Out of 11 crystals of space group C2 that contain carbon, we want the one with a formation energy of 0.68 eV/atom, within 0.09 eV/atom. Calculations use PET-OMAD-S in UPET and treat one candidate at a time.

The volume per atom of every candidate is already known from previous calculations. The values are collected here:

```
candidate	volume per atom (Å³)
Ge4SnPb5C2	26.249
Zr2HfCN2	11.952
NaLiC2	15.055
Ge4Sn5PbC2	24.271
ZrHf2CN2	11.802
Ti3MoSi2C6	12.013
Si3GeSnC3	13.756
TaNbC2	10.988
Si6GeSn4C	22.397
Si8Ge2SnC	19.360
NbW2CN2	10.338
```

Previous results for crystals of space group C2 that contain carbon indicate that the formation energy is mostly higher when the volume per atom is larger. That helps us choose among the candidates. Our first candidate, NaLiC2, gives 0.21 eV/atom. The result is below target, so Si6GeSn4C, with a larger volume per atom of 22.397 Å³, is next. It gives 0.25 eV/atom. As the value falls short of the target, the next candidate is chosen with a larger volume per atom. This is Ge4SnPb5C2 (26.249 Å³), which yields 0.73 eV/atom. That makes it the crystal we set out to find.